Among 15 crystals of four elements, which one has an effective hole mass of 0.70 mₑ, to within 0.06 mₑ? Each candidate is calculated in turn with r2SCAN, using VASP 6.6.1. Earlier calculations give the minimum direct gap of each candidate, as listed in the table below.

| candidate | structure | minimum direct gap (eV) |
|---|---|---|
| Mg8TeSe3S4 | P3m1 | 1.920 |
| Al3B2As2P3 | R3m | 0.856 |
| LiGaSiO4 | C2/m | 4.370 |
| Na2TaNbO6 | C2 | 4.440 |
| GaIn4B3N8 | P3m1 | 0.398 |
| Mg2PbSe2S | Cmc2_1 | 2.779 |
| AlGa3Sb2As2 | Pmm2 | 0.572 |
| MgCu2GeSe4 | I-42m | 0.455 |
| Sc3AlCd2O8 | R-3m | 3.052 |
| AlGaIn3As5 | R3m | 0.323 |
| AlGaB2N4 | P3m1 | 4.294 |
| Zn2SiSnSb4 | I-4 | 0.550 |
| LuScB2S6 | R-3 | 2.379 |
| HfSi2GeO8 | P-1 | 3.498 |
| Al2InBN4 | Cm | 2.537 |

Among crystals of four elements, a larger minimum direct gap has mostly gone with a larger effective hole mass in earlier results. This helps us decide which candidate to try.

1. For GaIn4B3N8, the first candidate, the calculated effective hole mass is 0.33 mₑ.
2. Too low. A larger minimum direct gap should help, so Al3B2As2P3 is next, with a minimum direct gap of 0.856 eV. It gives 0.35 mₑ.
3. The result is below the target, so we move to a crystal with a larger minimum direct gap. We choose LuScB2S6 (2.379 eV), which gives 0.62 mₑ.
4. The last two results, joined by a straight line, point to a minimum direct gap near 2.830 eV. We therefore try Mg2PbSe2S (2.779 eV), the nearest remaining candidate, and obtain 1.16 mₑ.
5. From a straight line through the two most recent results, we need a minimum direct gap of about 2.438 eV. Al2InBN4, with 2.537 eV, is the closest of the remaining candidates and gives 0.80 mₑ.

Over five runs, no crystal matched. Taking the results and the search rule together, the minimum direct gap of the crystal sought ought to lie between 2.379 eV and 2.537 eV. No candidate left untried has a value in that range, so the search ends here. The best result was 0.62 mₑ, for LuScB2S6.